Starting from 15 crystals of four elements, candidates were calculated one by one with PBE0@PBE in GPAW to find one with a band gap of 6.585 eV, within 0.200 eV. The crystal structures had been relaxed with PBEsol before these calculations.

Each candidate's mean atomic mass was known beforehand, as listed here.

```
candidate	mean atomic mass (u)
NaTlSb2S4 (C2/m)	75
BaSrLi2Cl6 (P4/mmm)	45
Cd6TeSe2S3 (Cm)	88
K2TaNbO6 (Amm2)	45
Al2Ga4As5P (Cm)	62
ZrSi2GeO8 (I-4m2)	29
Cs2CdPbCl6 (Fm-3m)	80
K2TaNbO6 (Pm)	45
Al4BSb3As2 (Cm)	63
NaCNO (R3m)	16
RbLiTa2O6 (R32)	55
Cs2AgSbF6 (Fm-3m)	61
LaLuAl2O6 (Imm2)	46
Zn6Te3SeS2 (P-4m2)	77
Li2YBiS4 (C2/m)	55
```

Candidates were chosen using a trend seen in earlier results for crystals of four elements, where a higher mean atomic mass mostly came with a smaller band gap.

The search began with Al4BSb3As2, whose band gap came out as 1.954 eV.

Being too low, this pointed to a crystal with a lower mean atomic mass. The choice was NaCNO, with 16 u, and it gave 6.641 eV.

The value was within the tolerance, so this crystal was taken as the result of the search.